For ZrHfN2 (P4/mmm), the biaxial strain in the (001) plane is varied until the density lies within 0.02 g/cm³ of 10.25 g/cm³. The density at each setting is calculated with MACE-MPA-0 in MACE. Runs are available only at 0, +0.8, +1.6 and +2.4 %.

At 0 %, the starting point, the result is 10.35 g/cm³. The current value is too high, and stretching a crystal usually lowers its density. This points to +0.8 % as the next setting. It gives 10.24 g/cm³. This is within the tolerance, and the search ends.